## Which strain along [0001] under uniaxial stress brings InCuO2 (P3m1) to the set volume per atom

This search looks for the strain along [0001] under uniaxial stress that brings the volume per atom of InCuO2 (P3m1) to 13.74 Å³, within 0.01 Å³, using PBEsol in GPAW 26.7.0. Runs are possible only at 0, +1, +2 and +3 %.

The first run, at 0 %, gives 13.64 Å³. Next run: +1 %, chosen because the value is too low and stretching a crystal usually gives it more volume. It gives 13.70 Å³. Drawing a straight line through the last two results puts the target near +1.7 %. Next run at +2 %, the nearest available, gives 13.77 Å³. No available setting gives 13.74 Å³ within the tolerance. Between the neighbours +1 % and +2 % it would be reached at about +1.6 %, judging by a straight line through their results. Closest run: +2 %, 13.77 Å³.